The aim is a crystal with a formation energy of -0.6823 eV/atom, within 0.0500 eV/atom, chosen from 9 crystals with the spinel structure. Candidates are calculated one by one with PBEsol in VASP.

I start from the volume per atom of the candidates, which is known from earlier calculations:

```
candidate  volume per atom (Å³)
MgSc2S4                  21.171
Pt2SiO4                  11.295
Ni2SiO4                   9.217
In2HgS4                  23.019
Al2HgS4                  19.378
Al2CoO4                   9.449
MgRh2O4                  11.059
FeNi2Te4                 20.616
CaMn2Se4                 24.130
```

I rely on a pattern seen earlier for crystals with the spinel structure: those with a larger volume per atom mostly show a higher formation energy.

The first candidate is MgSc2S4. It gives -1.8201 eV/atom. That is too low, so I turn to a crystal with a larger volume per atom: CaMn2Se4, at 24.130 Å³. It gives -0.6612 eV/atom. The result lies within the tolerance of the target, which makes this the crystal I wanted.